# Which of the films that contain aluminium has the required ionisation energy

We look among 9 films that contain aluminium for one with an ionisation energy of 4.977 eV, to within 0.070 eV. Each candidate is calculated separately with BLYP in SIESTA. Keep in mind that the geometries come from an earlier relaxation with PBE. Earlier calculations give the following values of band gap for the candidates:

| candidate | crystal structure | film | band gap (eV) |
|---|---|---|---|
| ScAlGa2O6(100) | – | 12 Å, Sc at the surface | 3.364 |
| AlGaIn2N4(010) | Cm | 5.0 Å | 0.690 |
| Al2O3(100) | C2/m | 17.4 Å | 4.445 |
| Al2Ga3AsP4(11-20) | R3m | 7.9 Å | 1.411 |
| AlGaO3(100) | – | 12 Å, Al at the surface | 2.997 |
| MgAlGaO4(11-20) | R3m | 4.8 Å | 2.720 |
| YAlO3(11-20) | R-3c | 5.3 Å | 4.101 |
| ScAl2N3(10-10) | P-3m1 | 9.1 Å | 1.327 |
| AlGa2InO6(100) | – | 12 Å, In at the surface | 2.316 |

We rely on a trend seen earlier for films that contain aluminium: where the band gap is larger, the ionisation energy is mostly higher as well. This helps decide which candidate comes next.

The first candidate is AlGaO3(100), and its ionisation energy comes out at 6.652 eV.

That is above the target, so the next candidate should have a smaller band gap: ScAl2N3(10-10), whose band gap is 1.327 eV. It gives 3.703 eV.

The last two results, joined by a straight line, indicate a band gap of about 2.048 eV. The next candidate is therefore AlGa2InO6(100), whose band gap of 2.316 eV is closest, and the calculation gives 6.478 eV.

According to a straight line through the two most recent results, the target corresponds to a band gap of about 1.781 eV. The candidate closest to this value is Al2Ga3AsP4(11-20), with 1.411 eV, and it produces 5.032 eV.

That meets the requirement, and this crystal is the one the search was after. The search took four runs.